Which of the crystals of three elements has the elastic constant C33 we are after?

Which of 8 crystals of three elements has an elastic constant C33 of 208 GPa, to within 9 GPa? We calculate the elastic constant C33 for one candidate at a time, using SevenNet-0+D3(BJ) in SevenNet 0.13.0.

Earlier calculations provide the following values of the formation energy for the candidates.

| candidate | formation energy (eV/atom) |
|---|---|
| Al3InO6 (R3) | -2.72 |
| SiPbAs2 (R3m) | 0.07 |
| NaTaO2 (P6_3/mmc) | -2.32 |
| Ti2N2O (I4/mmm) | -1.96 |
| In2SeS (P-3m1) | -0.55 |
| GaInS2 (P6_3mc) | -0.64 |
| In2TeSe (P3m1) | -0.37 |
| CdCS3 (R-3c) | -0.10 |

Among crystals of three elements, a higher formation energy has mostly gone with a lower elastic constant C33 in earlier results, and this helps us decide what to try next.

Our first calculation is for SiPbAs2, and it gives 65 GPa. Too low. Following the rule of thumb, we move to a lower formation energy and try GaInS2 (-0.64 eV/atom), which gives 45 GPa. The result for GaInS2 has moved away from the target, against the rule of thumb, so formation energy is not all that counts. We carry on with the search. Since the value is too low, we look for a lower formation energy. NaTaO2 has -2.32 eV/atom, and its result is 264 GPa. A linear estimate from the last two results suggests a formation energy of about -1.89 eV/atom. Among those left, Ti2N2O is nearest at -1.96 eV/atom. Its result is 208 GPa. That is close enough to the target of 208 GPa, so the search ends with this crystal.